Finding the pressure that gives TiCo2IrSi4 (Pm) a chosen volume per atom

In this part I wanted to find out at which pressure the volume per atom of TiCo2IrSi4 (Pm) reaches 12.047 Å³, within 0.040 Å³. To answer this I ran calculations with PET-OMAD-S in UPET. The settings available to me were 0, 4, 8, 12 and 16 GPa, and no others.

I began with a run at 0 GPa, which gave 12.299 Å³. Because pressure lowers the volume per atom, and my value was too high, I tried 4 GPa next and obtained 12.046 Å³. Because this result is within the tolerance of the target, I did not need any further runs.